# Selection among crystals that contain tin by density

Which of 14 crystals that contain tin has a density of 5.983 g/cm³, within 0.200 g/cm³? Candidates were calculated one after another with PBEsol in CP2K. The mean atomic mass of each candidate is already known and listed below.

```
candidate    structure  mean atomic mass (u)
Pd3Sn       Cu3Au type                   109
GeSn6C              Cm                   100
SrSnPCl            R3m                    68
SnPb3C2          P-3m1                   127
Si3Ge4Sn         P-43m                    62
NaLaSn2O6        I-42m                    50
ZrSiSnC           P3m1                    63
InCuAg4Sn2          Pm                   106
Si5Ge6Sn          P3m1                    58
GeSnS2          P4/mmm                    64
Si6GeSn          P-42m                    45
TiCd2SnO6           R3                    49
CaSn3       Cu3Au type                    99
Hg2Sn2PbS5      I4/mmm                   101
```

In earlier results for crystals that contain tin, those with a higher mean atomic mass were mostly found to have a higher density, and the candidates were selected accordingly.

The first candidate, Pd3Sn, gives a density of 11.243 g/cm³.

With the value above the target, we turned to Si6GeSn, whose mean atomic mass is lower at 45 u, giving 3.336 g/cm³.

With the value below the target, we turned to GeSnS2, whose mean atomic mass is higher at 64 u, giving 4.790 g/cm³.

The result falls short of the target. Moving to a higher mean atomic mass, we calculated CaSn3 (99 u) and obtained 6.083 g/cm³.

No other candidates were needed, because this crystal meets the target of 5.983 g/cm³ within the tolerance.